## Reaching a wanted density in ScGaN2 (R-3m): a scan of the strain along [0001] under uniaxial stress

The question here is which strain along [0001] under uniaxial stress brings the density of ScGaN2 (R-3m) to 5.580 g/cm³ within 0.006 g/cm³. It is answered with MACE-MPA-0 calculations in MACE. At settings other than -1.5, -0.75, 0, +0.75 and +1.5 %, no runs could be done.

The first run, at +0.75 %, gives 5.590 g/cm³. Up to this point the value was too high. It is known that stretching a crystal usually lowers its density, so the search moved to +1.5 % and obtained 5.562 g/cm³. Settings +0.75 % and +1.5 % are neighbours, and their results bracket 5.580 g/cm³. Since neither result falls within the tolerance, no setting was found. The closest result, 5.590 g/cm³, belongs to +0.75 %. A linear estimate places the target at about +1.02 %.